Selecting from crystals that contain cadmium by bulk modulus

One candidate at a time, the bulk modulus of 9 crystals that contain cadmium is calculated with MACE-MPA-0 in MACE until one lies within 4.0 GPa of 54.3 GPa.

Each candidate's formation energy, known from earlier calculations, appears in the following table.

| candidate | formation energy (eV/atom) |
|---|---|
| Mg2ZnCdO4 (I4/mmm) | −1.97 |
| NaGa2Cd (Heusler) | −0.03 |
| AlCd2Pd (Pm) | −0.27 |
| Cd4HgTe5 (Imm2) | −0.43 |
| Cd6TeSe3S2 (P3m1) | −0.59 |
| Mg2ZnCdTe4 (Pm) | −0.69 |
| AlCdCoRu (P4mm) | −0.08 |
| Mg3CdSiSnO8 (R3m) | −2.34 |
| Mg2ZnCdS4 (Pm) | −1.07 |

The choice draws on earlier results for crystals that contain cadmium: those with a higher formation energy mostly show a lower bulk modulus. First in line is Mg3CdSiSnO8, whose bulk modulus is 150.2 GPa. Since the result is above the target, the next candidate has a higher formation energy. The choice is Mg2ZnCdTe4 (−0.69 eV/atom), which gives 36.4 GPa. A straight line through the last two results puts the target at a formation energy of about −0.95 eV/atom. Of those left, Mg2ZnCdS4 comes nearest (−1.07 eV/atom), and it gives 56.5 GPa. Thus the crystal being looked for is found after three runs.